Goal: find which of 16 crystals that contain oxygen has a band gap of 4.25 eV, within 0.20 eV. The band gap is calculated for one candidate at a time with PBE in VASP. From earlier calculations, formation energy for each candidate is as follows.

```
candidate   structure  formation energy (eV/atom)
Li2TaNbO6        C2/m                     −2.6285
MgGeSn2O6          R3                     −1.6612
Rb2Sn2O3         R-3m                     −1.4339
TiGeO4         P2_1/c                     −2.2908
ZnCdCu2O4      P4/mmm                     −0.6831
SrWO4        I4_1/amd                     −2.6582
Sc2CO             R3m                     −1.5749
Ca9GeSn2O3      P-3m1                     −1.6077
Sc2O3            C2/m                     −3.4367
Ba3Zr2TaO9     P4/mmm                     −3.1429
Sr3Zr2HfO9     P4/mmm                     −3.3076
Ba2BiSbO6       Fm-3m                     −2.0274
HfRuSn2O6       Fm-3m                     −1.6688
Y2TaNbO8           P2                     −3.2464
ZnSeO4          F-43m                     −0.0461
WSeO6            P4mm                     −1.0611
```

Among crystals that contain oxygen, a higher formation energy has mostly gone with a smaller band gap in earlier results, so that guides which candidate to try. Starting with Sc2CO: 1.10 eV. Since the value is too low, Sc2O3 is tried next for its lower formation energy of −3.4367 eV/atom. It gives 4.11 eV. With 4.11 eV for Sc2O3, the search ends after two runs.